**Screening crystals of space group R3m that contain nitrogen for a target c-axis phonon-limited resistivity at 300 K**

This search goes through 9 crystals of space group R3m that contain nitrogen, one at a time, until one shows a c-axis phonon-limited resistivity at 300 K of 13 μΩ cm within 1 μΩ cm. Method: r2SCAN in the unnamed plane-wave code.

Earlier calculations give the Fermi velocity of every candidate:

```
candidate,mean Fermi velocity (×10⁵ m/s)
HfTiN2,4.955
Ti2GaN,3.683
ZrNbCN,6.708
ZrHfCN,8.811
Ti2SiN,5.824
Ti2AlN,3.799
TiTaCN,6.754
HfTaCN,7.825
ZrTaCN,7.600
```

Earlier results for crystals of space group R3m that contain nitrogen show that those with a higher Fermi velocity mostly have a lower c-axis phonon-limited resistivity at 300 K. This guides the choice.

First candidate: Ti2SiN, with a c-axis phonon-limited resistivity at 300 K of 61 μΩ cm.

The value lies above the target. A higher Fermi velocity is called for, and HfTaCN, at 7.825 ×10⁵ m/s, gives 36 μΩ cm.

Since the value is too high, ZrHfCN is tried next for its higher Fermi velocity of 8.811 ×10⁵ m/s. It gives 13 μΩ cm.

This is the crystal sought, and the search ends.